On the share of Ge replaced by Si required for a target longitudinal speed of sound in Mg2Ge (antifluorite)

Calculations with PET-MAD-S 1.6 in UPET 0.3.1 serve to establish the share of Ge replaced by Si at which Mg2Ge (antifluorite) attains a longitudinal speed of sound of 6.241 km/s, within 0.070 km/s. The available runs are restricted to the settings 0, 25, 50, 75 and 100 %.

A first calculation at 25 % gives 6.447 km/s. The value is too high, but one run alone does not indicate the direction of change, so a second run follows at 75 %, giving 7.373 km/s. The direction of the last step was wrong. A run at 0 %, on the other side, gives 6.098 km/s. No available setting reproduces the target of 6.241 km/s within the tolerance. It lies between the results for the neighbouring settings 0 % and 25 %, of which 0 % is closer, with 6.098 km/s. Linear interpolation between the two gives about 10 %.